At what biaxial strain in its plane does the electron affinity of GeSn2Se6 (single layer) reach 5.420 eV within 0.020 eV? Runs with HSE06@PBE in GPAW 26.7.0 settle this. Structural relaxation preceded these calculations and used PBEsol. Calculations are available only at 0, +1.5, +3 and +6 %, so the answer must be chosen from these settings.

Starting at 0 % gives 5.191 eV. A value below the target at the extreme first setting leaves only the settings on one side. Of these, +3 % comes next and yields 5.351 eV.

As the previous step helped but did not suffice, the setting is moved on to +6 %. The result is 5.461 eV. Neither +3 % nor +6 % reaches 5.420 eV within the tolerance, although their results enclose it and the two settings are neighbours. The better of them is +6 %, giving 5.461 eV. A straight line between their results meets the target at about +4.9 %.